Goal: a density of states near the Fermi level of 1.084 states/eV per atom, within 0.030 states/eV per atom, among 9 crystals that contain tantalum. One candidate per run, calculated with PBE in CP2K.

Earlier calculations give the volume per atom of each candidate:

| candidate | volume per atom (Å³) |
|---|---|
| TaWMo2P4 (P-6m2) | 18.3 |
| TaNb2CN2 (Immm) | 10.9 |
| Ta3Sn (P6_3/mmc) | 19.2 |
| Ti3Ta2CuPt4 (P4mm) | 15.7 |
| TaWMoN3 (R3) | 10.5 |
| TaReMoP3 (P-6) | 14.8 |
| Ta4VC5 (C2/m) | 10.7 |
| ZrTaSi2 (P4/mmm) | 18.2 |
| ZrTaC2 (R3m) | 15.1 |

In earlier results on crystals that contain tantalum, volumes per atom and densities of states near the Fermi level mostly rise together, a larger volume per atom going with a higher density of states near the Fermi level. The search relies on this.

TaReMoP3 comes first and gives 0.363 states/eV per atom.

Next, with a larger volume per atom: Ta3Sn (19.2 Å³), giving 1.065 states/eV per atom.

The crystal therefore meets the target 1.084 states/eV per atom, which completes the search.